The aim of this search is to find the biaxial strain in the (100) plane at which the volume per atom of GaNi5P (P4/mmm) reaches 11.31 Å³, within 0.02 Å³. Each run is an HSE06 calculation in the unnamed plane-wave code. Only the settings -1.6, -0.8, 0, +0.8 and +1.6 % can be computed.

The first run, at 0 %, gives 11.23 Å³. So far the value is too low. It is known that stretching a crystal usually gives it more volume, and this points to +0.8 % as the next setting. The run there returns 11.32 Å³. This result is within the tolerance, so the search ends here.